Target: a uniaxial stress of 1.342 GPa for Al2AsP (R3m), within 0.200 GPa. Setting varied: strain along [11-20] under uniaxial stress. Each run is calculated with SevenNet-l3i5+D3(BJ) in SevenNet. Runs are available only at the following settings: -1.5, -0.75, +0.75 and +1.5 %.

The initial run is made at -1.5 % and gives -1.528 GPa. The current value is too low. Since more stretching needs more tensile stress, the next run uses -0.75 %, which gives -0.759 GPa. From the last two runs, a linear estimate places the target at about +1.30 %. At +1.5 %, the nearest setting available, the result is 1.480 GPa. The target of 1.342 GPa is met within the tolerance after three runs.